## Selecting among films that contain germanium by surface energy

The task is to find which of 12 films that contain germanium has a surface energy of 2.14 J/m², within 0.08 J/m². The surface energy is calculated for one candidate at a time with PET-MAD-S 1.6+D3(BJ) in UPET 0.3.1.

The table below collects the mean nearest-neighbour distance of all candidates, as obtained in earlier calculations.

```
candidate          crystal structure    film  mean nearest-neighbour distance (Å)
GeSnO4(100)                     Cmmm  12.9 Å                                1.899
CsGeBr2Cl(010)                    Cm   8.0 Å                                2.670
Ag2GeS3(010)                  Cmc2_1   3.5 Å                                2.248
Zn3Si2GeN6(10-10)               P31m   9.4 Å                                1.771
RuGe(001)                      P2_13  12.0 Å                                2.461
HfGeO4(100)                    I-4m2   7.7 Å                                1.873
TiPtGe(110)             half-Heusler   6.3 Å                                2.509
SiGeO4(010)                     Cmmm   9.2 Å                                1.791
Mg2Ge(111)              antifluorite   7.4 Å                                2.709
Al4GeO8(001)                    C2/m  22.7 Å                                1.783
Ge3N4(0001)                   P6_3/m   4.6 Å                                1.778
Si2GeN4(010)                  P2_1/m   7.4 Å                                1.698
```

Among films that contain germanium, a larger mean nearest-neighbour distance mostly goes with a lower surface energy, according to earlier results. This guides the choice of candidates.

The search starts with CsGeBr2Cl(010), which gives 0.17 J/m².

To raise the result, the search moves to a smaller mean nearest-neighbour distance, choosing Ge3N4(0001) (1.778 Å). Its result is 2.49 J/m².

Drawing a straight line through the last two results places the target near a mean nearest-neighbour distance of 1.913 Å. Next is GeSnO4(100) (1.899 Å), which gives 1.49 J/m².

The last two results define a straight line that meets the target at a mean nearest-neighbour distance of about 1.820 Å. The nearest remaining candidate, SiGeO4(010) at 1.791 Å, yields 1.59 J/m².

The result is too low, so the next candidate has a smaller mean nearest-neighbour distance: Al4GeO8(001), with 1.783 Å. It gives 1.96 J/m².

Result of the search: no match. Over five runs, the computed values together with the search rule have placed the expected mean nearest-neighbour distance between 1.778 Å and 1.783 Å, and no untried candidate is in that range. The closest value obtained is 1.96 J/m² for Al4GeO8(001).